Calculations with HSE06+D3 in VASP, done for one candidate at a time, are used to find which of 9 crystals of space group P6_3/mmc has a maximum zone-centre phonon frequency without LO shift of 500 cm⁻¹, within 8 cm⁻¹.

Listed below is the volume per atom for each candidate, as found in earlier calculations.

| candidate | volume per atom (Å³) |
|---|---|
| MoS2 | 17.64 |
| WSe2 | 20.22 |
| GaS | 21.97 |
| InSe | 30.21 |
| GaSe | 25.03 |
| InS | 26.85 |
| MoSe2 | 20.11 |
| AlS | 22.05 |
| WS2 | 17.95 |

Guiding the choice is a trend seen in earlier results for crystals of space group P6_3/mmc: a larger volume per atom mostly goes with a lower maximum zone-centre phonon frequency without LO shift.

A first calculation, for GaSe, yields a maximum zone-centre phonon frequency without LO shift of 312 cm⁻¹. Too low. Moving to a smaller volume per atom, the next choice is MoS2 (17.64 Å³), which yields 498 cm⁻¹. That is close enough to 500 cm⁻¹, so the search stops after two runs.